Calculations with PET-OMAD-S, run in UPET 0.3.1, are used to find the share of Zr replaced by V that gives ZrB2 (P6/mmm) a maximum zone-centre vibration frequency of 839 cm⁻¹ within 10 cm⁻¹. The available settings are limited to 0, 33.3, 66.7 and 100 %, and no runs can be made at other values.

At 0 %, the first calculation yields 740 cm⁻¹.

Since the first run was made at an extreme setting and returned a value that was too low, the search can continue in one direction only. The next run used 33.3 % and gave 833 cm⁻¹. This value meets the tolerance, and no further runs are needed.